This search looks for the pressure that brings the change in volume per atom of CuAgS (Cmcm) to -21.972 %, with a tolerance of 0.800 %, using LDA calculations run in VASP. We were able to run the calculations at 5, 10, 15 and 20 GPa, and at no other settings.

A first calculation at 10 GPa gives a value of -18.655 %.

The value is above the target. Since one run alone does not indicate the direction, we try 15 GPa, which gives -21.738 %. This is within the tolerance of the target, so the search ends here.